For CuPd (CsCl type), we look for the pressure at which the density equals 11.58 g/cm³ within 0.04 g/cm³. Each run uses PBEsol in VASP 6.6.1. We can run the calculation only at 0, 4, 8, 12 and 16 GPa.

We begin at 8 GPa and obtain 11.28 g/cm³. The value so far is too low. Since pressure raises the density, the next run moves to 16 GPa, which gives 11.66 g/cm³.

Since the target falls between the values at 8 GPa and 16 GPa, the next run goes to 12 GPa, which lies between them. We obtain 11.48 g/cm³. Between the neighbouring settings 12 GPa and 16 GPa the result passes the target of 11.58 g/cm³, but neither of them lands within the tolerance. The nearest result belongs to 16 GPa and equals 11.66 g/cm³. A straight line through both results meets the target at roughly 14.2 GPa.